Suppose we need the in-plane stress of GaInSeS (R3m) to be 0.9 GPa, to within 0.2 GPa. At which biaxial strain in the (0001) plane does that happen? Calculations with PBE+D3 in CP2K can tell us. For this question, the allowed settings are -1.6, -0.8, +0.8 and +1.6 %. A run at any other setting is not possible.

Our first try is at -1.6 %, and it gives -1.7 GPa. So far the value is too low. Since more stretching needs more tensile stress, the next setting should lie on the side this points to, so we try -0.8 %. It gives -0.8 GPa. From the last two runs, a linear estimate puts the target at roughly +0.71 %. We take +0.8 %, the nearest available setting, and obtain 0.8 GPa. That is within the tolerance, so +0.8 % is the answer, with 0.8 GPa after three runs.